**Search for the pressure at which CaCN2 (R-3m) reaches a set lattice parameter c**

Using CP2K with PBEsol, I determine at which pressure the lattice parameter c of CaCN2 (R-3m) is 14.7199 Å, to within 0.0010 Å. My calculations are restricted to the settings 0, 5, 10 and 20 GPa, so I cannot evaluate any value in between.

I start at 0 GPa. The result is 14.8240 Å. The result so far is too high. Since pressure usually shortens the lattice parameters, I move to 10 GPa, which gives 14.7232 Å.

The direction was right, but the step too short. At 20 GPa, further on, the result is 14.7199 Å. With this the target is met, and I close the search after three runs.